At what thickness of a film with (001) faces does the minimum direct gap of SrS (rock salt) reach 2.304 eV, within 0.006 eV? We answer this with calculations using LDA in GPAW 26.7.0. Only the following settings are available for runs: 8.9, 11.8, 14.8 and 17.7 Å.

Starting at 11.8 Å, we find 2.243 eV. We are below the target and do not yet know in which direction the value rises, so a second run is made at 8.9 Å. It yields 2.306 eV. That is within the tolerance, and the search is complete.